Searching crystals of space group P2_1 for a wanted mean nearest-neighbour distance

Let's search 10 crystals of space group P2_1 for one whose mean nearest-neighbour distance comes to 2.3757 Å, within 0.0200 Å, calculating one candidate at a time with SevenNet-0 in SevenNet 0.13.0. Each candidate comes with a known mean atomic mass:

\begin{tabular}{lr}
\hline
candidate & mean atomic mass (u) \\
\hline
HfSiO4 & 45 \\
CrMoSi2 & 51 \\
Cs2GaBSe6 & 82 \\
Co2SiGe & 55 \\
Ru2SiGe & 76 \\
Co2As2PCl & 56 \\
ZrTiSe4 & 76 \\
HfTiO4 & 48 \\
ZrTiO4 & 34 \\
ZrTiS4 & 45 \\
\hline
\end{tabular}

So for crystals of space group P2_1, earlier results say the mean atomic mass and the mean nearest-neighbour distance mostly rise together. A higher mean atomic mass tends to mean a larger mean nearest-neighbour distance, and we pick on that basis. The search opens with HfTiO4, with a mean nearest-neighbour distance of 1.9954 Å. This undershoots. The search turns to Ru2SiGe, whose mean atomic mass is higher at 76 u. The result is 2.3859 Å. That matches 2.3757 Å, so the search ends here after two runs.